Which biaxial strain in the (001) plane gives In (I4/mmm) a phonon-limited resistivity at 300 K of 8.40 μΩ cm? A deviation of up to 0.05 μΩ cm is accepted. The phonon-limited resistivity at 300 K is calculated with PBEsol in the unnamed plane-wave code. Calculations can be done for 0, +0.5, +1 and +1.5 % and for no other setting.

The first setting tried is 0 %. It yields 7.72 μΩ cm. The result is too low, and the first run sat at the edge of the range. So only one direction is left. Running +1 % gives 8.38 μΩ cm. The target is 8.40 μΩ cm, and this result lies within the tolerance. We stop here.